The search concerns 11 crystals that contain silicon. The aim is to find one with a band gap of 5.030 eV ± 0.200 eV, calculating the candidates one at a time with SCAN in VASP. Prior to the calculations, each structure was relaxed using PBEsol. Known values of mean atomic mass for the candidates are listed below.

| candidate | structure | mean atomic mass (u) |
|---|---|---|
| LuRu3Si2 | P6/mmm | 89 |
| SiGeSn2O8 | Pm | 39 |
| Co2Si | Pnma | 49 |
| Hf6CoNi3Si6 | Cm | 92 |
| SiP2O7 | P6_3/m | 20 |
| HfSiCO6 | P1 | 35 |
| SiGeO4 | P6_3 | 27 |
| NbSiC2 | R3m | 36 |
| HfSiGe2N4O2 | P1 | 44 |
| Fe4Si3Ge | R3 | 48 |
| CoRuSi4 | R-3m | 45 |

Previous results for crystals that contain silicon relate the two properties. Those with a higher mean atomic mass mostly have a smaller band gap, and this directs the choice.

The first candidate is CoRuSi4. Its band gap comes out as 0.000 eV. Since the value is too low, the search moves to a lower mean atomic mass. SiGeO4, with 27 u, gives 4.972 eV. The result matches the target of 5.030 eV within the tolerance. This crystal is the one looked for.